The target is a mean nearest-neighbour distance of 2.561 Å for LiSbS2 (P2_1/m), to within 0.007 Å. The setting varied is share of S replaced by Se, and each run uses PBE in the unnamed code. Runs exist for 0, 25, 50, 75 and 100 % only.

Starting at 100 % yields 2.659 Å. Too high a value at the very first setting, which lies at one end of the range, leaves settings on one side only. Of these, 75 % is tried next and gives 2.623 Å. A straight line through the last two runs reaches the target at about 32 %. The nearest available setting is 25 %, which gives 2.535 Å. The last two runs, joined by a straight line, point to roughly 40 %. 50 % is the closest setting available and yields 2.560 Å. That result meets the target of 2.561 Å within the tolerance, so no further runs are needed.

All runs are collected in the following table, in the order carried out.

| share replaced (%) | mean nearest-neighbour distance (Å) |
|---|---|
| 100 | 2.659 |
| 75 | 2.623 |
| 25 | 2.535 |
| 50 | 2.560 |